A target minimum direct gap among crystals of two elements

Target: a minimum direct gap of 4.9 eV, within 0.2 eV, among 11 crystals of two elements. Each candidate is calculated with PBE+D3 in Quantum ESPRESSO, one after the other. These calculations start from structures relaxed with another method, PBEsol. The known mean atomic mass of the candidates is as follows.

```
candidate,structure,mean atomic mass (u)
Al2O3,C2/m,20
CO2,C2,15
CdS,zinc blende,72
SiC,zinc blende,20
MgTe,wurtzite,76
MgO,wurtzite,20
SiO2,rutile,20
AlAs,zinc blende,51
AlSb,zinc blende,74
SnSe2,I-42d,92
CO2,P4_12_12,15
```

Earlier results for crystals of two elements show that those with a higher mean atomic mass mostly have a smaller minimum direct gap. The search uses this to choose the next candidate. For AlSb, the first candidate, the result is 1.5 eV. Too low. The next candidate, Al2O3, has a lower mean atomic mass of 20 u and gives 4.9 eV. The result is close enough to the target, and the search stops at this crystal.